This section traces a search for the share of Zr replaced by Sc at which the entropy at 298 K of ZrN (rock salt) equals 16.00 J/(K·mol of atoms), within 0.20 J/(K·mol of atoms), based on PET-OMAD-S calculations performed in UPET 0.3.1. No settings other than 0, 25, 50, 75 and 100 % were considered in the runs.

Starting at 25 %, the result is 17.32 J/(K·mol of atoms). Being above the target, this result calls for a second run to fix the direction. At 50 %, the value is 15.94 J/(K·mol of atoms). With the result now inside the tolerance, the search ends. It required two runs in all.